The task is to find the pressure that gives Ti (bcc) a volume per atom of 14.21 Å³, to within 0.10 Å³. The volume per atom is calculated with PBEsol in VASP 6.6.1. The available runs are limited to 0, 5, 10 and 20 GPa.

A first calculation at 5 GPa gives 15.77 Å³. The value so far is too high. It is known that pressure lowers the volume per atom. The next setting is therefore 10 GPa, on the side this points to. It gives 15.20 Å³.

A straight line through the last two runs reaches the target at about 18.7 GPa. The nearest available setting is 20 GPa, and it gives 14.26 Å³. With this result the target is met within the tolerance. In total the search took three runs.